To find the biaxial strain in the (010) plane that brings the strain normal to the plane of LuScSi2O7 (C2) to 0.9 % (tolerance 0.2 %), we ran a series of MACE-MPA-0 calculations in MACE. Only the settings -1.6, -0.8, +0.8 and +1.6 % are accessible in the present set of runs.

Our initial setting of +1.6 % gives −1.5 %. At this stage the result was too low. It is known that a crystal that is stretched in a plane usually gets thinner across it, so −0.8 % was chosen next, giving 0.8 %. This lies within the tolerance, and the search for 0.9 % ended after two runs.